A crystal with a given maximum zone-centre phonon frequency without LO shift among crystals of space group P3m1

The aim is to find, among 11 crystals of space group P3m1, one with a maximum zone-centre phonon frequency without LO shift of 530.5 cm⁻¹ ± 20.0 cm⁻¹. Candidates are calculated one by one with SevenNet-l3i5 in SevenNet. For each candidate, the bulk modulus from earlier calculations is shown in the table.

| candidate | bulk modulus (GPa) |
|---|---|
| Ta2VCN2 | 309 |
| TiMo3CN3 | 302 |
| NbMoN2 | 322 |
| VMoN2 | 305 |
| Ti3Nb3Si2C4 | 192 |
| Si3Ge2Sn | 67 |
| HfTiC2 | 184 |
| InCuAu2 | 91 |
| ZrHfCO | 208 |
| In2Cu9Au | 107 |
| Si5Sn | 69 |

For crystals of space group P3m1, a higher bulk modulus mostly goes with a higher maximum zone-centre phonon frequency without LO shift. The choice of candidate follows this.

We start with InCuAu2, which gives 190.7 cm⁻¹. Too low. Next is TiMo3CN3, whose bulk modulus is higher at 302 GPa. The result is 531.6 cm⁻¹. This crystal is the one that was looked for.